## Which biaxial strain in the (001) plane yields the wanted strain normal to the plane for Cu6MoSnS8 (Pm)

At what biaxial strain in the (001) plane does Cu6MoSnS8 (Pm) have a strain normal to the plane of 1.0 %, within 0.1 %? PBEsol runs in GPAW are used to find out. The available settings are -1, -0.5, +0.5 and +1 %, and nothing in between can be run.

The first run, at -0.5 %, gives 0.6 %.

Current value: too low. It is known that a crystal that is stretched in a plane usually gets thinner across it. Accordingly, -1 % comes next and gives 1.2 %. No setting hits the target. -1 % and -0.5 % are neighbours, and 1.0 % lies between their results, but neither result is within the tolerance. Closest is -1 %, with 1.2 %. A straight line between the two reaches 1.0 % at about -0.83 %.